Here the search runs over 15 crystals that contain sulfur: the aim is a density of 4.7 g/cm³, within 0.1 g/cm³, and each candidate is calculated on its own with PET-MAD-S 1.6 in UPET.

What we do know beforehand is the mean atomic mass of every candidate, as follows.

| candidate | mean atomic mass (u) |
|---|---|
| Li3PS4 (I-42m) | 23 |
| In2GeTe2S2 (Imm2) | 89 |
| CuGeAsS (R3m) | 61 |
| TaNbS2F4 (P4/mmm) | 52 |
| WMoS4 (Cmmm) | 68 |
| Zn3Cd3Te4S2 (Pm) | 92 |
| CdSn3S4 (Pm-3m) | 75 |
| Na2LiSb3S6 (P2/m) | 51 |
| Li4Ge2Se5S (P1) | 50 |
| Ge4SeS3 (Pmmm) | 58 |
| Cd2Sn2Se3S (R3m) | 91 |
| MgZn3Pb2S6 (P4/mmm) | 69 |
| MgHg3Pb2S6 (P4/mmm) | 103 |
| Mg5Cd3S8 (Cmm2) | 45 |
| BeAg2PbS4 (I-42m) | 70 |

Earlier results for crystals that contain sulfur show that those with a higher mean atomic mass mostly have a higher density as well, which helps to guide the choice. First up is CuGeAsS: its density comes out at 5.0 g/cm³. To bring the value down, the next choice has a lower mean atomic mass: Ge4SeS3, at 58 u, giving 4.7 g/cm³. This crystal is the one the search set out to find.